# Finding the pressure at which TaP (NiAs type) reaches a target maximum zone-centre phonon frequency without LO shift

Here the pressure is varied until the maximum zone-centre phonon frequency without LO shift of TaP (NiAs type) comes to 401.2 cm⁻¹, allowing 2.0 cm⁻¹ either way. Each run is a MACE-MPA-0 calculation in MACE 0.3.16. Runs can be set up at 0, 2.5, 5 and 7.5 GPa, but not at any setting other than these.

I started at 2.5 GPa, which gives 389.9 cm⁻¹. Since the result is too low and a single run cannot tell the direction, I checked 5 GPa as well. The result there is 401.4 cm⁻¹. That falls within the tolerance around the target, which ends the search. Between the runs, an interpolation gives about 4.96 GPa as the setting for exactly 401.2 cm⁻¹.